Among 13 crystals of space group Cmmm, the one with a formation energy of -1.58 eV/atom, within 0.08 eV/atom, is sought. Candidates are calculated one after another with PBE, using CP2K 2026.2. Earlier calculations give the following values of volume per atom for the candidates.

<table>
<tr><th>candidate</th><th>volume per atom (Å³)</th></tr>
<tr><td>W3O8</td><td>11.53</td></tr>
<tr><td>NbRu</td><td>16.12</td></tr>
<tr><td>CdAuSi8</td><td>18.47</td></tr>
<tr><td>Zr4CN3</td><td>12.50</td></tr>
<tr><td>ZnCdO2</td><td>15.35</td></tr>
<tr><td>WMoO4</td><td>11.19</td></tr>
<tr><td>YGa2Pd</td><td>20.00</td></tr>
<tr><td>YAl3N4</td><td>10.17</td></tr>
<tr><td>SnPb7Se4S4</td><td>28.36</td></tr>
<tr><td>Ti2Ta2CN</td><td>13.25</td></tr>
<tr><td>InSbS2O2</td><td>18.54</td></tr>
<tr><td>TiWO4</td><td>11.02</td></tr>
<tr><td>NbAsSe4</td><td>25.46</td></tr>
</table>

Among crystals of space group Cmmm, earlier calculations indicate that those with a larger volume per atom generally also have a higher formation energy, and the selection was made on this basis. Starting with TiWO4, the calculated value is -2.44 eV/atom. To raise the result, a candidate with a larger volume per atom is selected: NbRu (16.12 Å³), giving -0.06 eV/atom. A straight line through the last two results puts the target at a volume per atom of about 12.86 Å³. Of the remaining candidates, Zr4CN3 comes nearest, with 12.50 Å³, and gives -1.62 eV/atom. As the result lies within the tolerance, the search ended with this crystal.